Which of 14 crystals of space group Pmm2 that contain phosphorus has a bulk modulus of 62.71 GPa, within 1.00 GPa? The bulk modulus is calculated with r2SCAN in VASP, one candidate at a time. The table below lists the candidates together with their formation energy, as obtained in earlier calculations.

\begin{tabular}{lr}
\hline
candidate & formation energy (eV/atom) \\
\hline
Al4Sb3P & -0.334 \\
In4SbP2N & -0.148 \\
AlGaPN & -0.628 \\
In4As3P & -0.385 \\
In4SbAsP2 & -0.310 \\
GaInAsP & -0.402 \\
In4Sb3P & -0.246 \\
AlInBiP & -0.175 \\
Ga4Sb3P & -0.259 \\
Ga4As3P & -0.470 \\
Mg3AsP & -0.726 \\
AlInAsP & -0.517 \\
Al4SbAs2P & -0.535 \\
In4BiSbP2 & -0.194 \\
\hline
\end{tabular}

For crystals of space group Pmm2 that contain phosphorus, earlier work suggests a general tendency: where the formation energy is higher, the bulk modulus is mostly lower. The search makes use of this.

The first candidate is AlInBiP, whose bulk modulus comes out as 55.70 GPa.

The last result lies below the target, which points to a crystal with a lower formation energy. Ga4Sb3P, at -0.259 eV/atom, produces 59.79 GPa.

A linear estimate from the last two results gives a formation energy of about -0.319 eV/atom. In4SbAsP2 is nearest among those left. Its formation energy is -0.310 eV/atom, and it gives 58.34 GPa.

Contrary to expectation, In4SbAsP2 lies further from the target. The formation energy alone does not decide the outcome, and the search goes on. With the value below the target, Al4Sb3P is chosen for its lower formation energy of -0.334 eV/atom. Its result is 62.27 GPa.

The result identifies this crystal as the one sought, which concludes the search.